Identifying which of the crystals of space group Pca2_1 meets a set band gap

Calculations with PBEsol in Quantum ESPRESSO were run on one candidate at a time to find which of 8 crystals of space group Pca2_1 had a band gap of 0.922 eV, within 0.100 eV.

Earlier calculations had already given volume per atom for every candidate. These values are listed below.

| candidate | volume per atom (Å³) |
|---|---|
| ZrS2 | 19.422 |
| ScAlN2 | 11.649 |
| IrSbS | 18.251 |
| IrSbSe | 19.709 |
| ZrO2 | 11.222 |
| PdSeS | 19.717 |
| AlBN2 | 7.825 |
| ZrSe2 | 22.426 |

The choice was guided by earlier results for crystals of space group Pca2_1: in most of them, a larger volume per atom came with a smaller band gap.

The search began with IrSbSe, whose band gap came out as 0.789 eV. Being too low, the value called for a crystal with a smaller volume per atom. ZrS2, at 19.422 Å³, was chosen and gave 0.825 eV. This crystal was accepted as the one sought, which ended the search.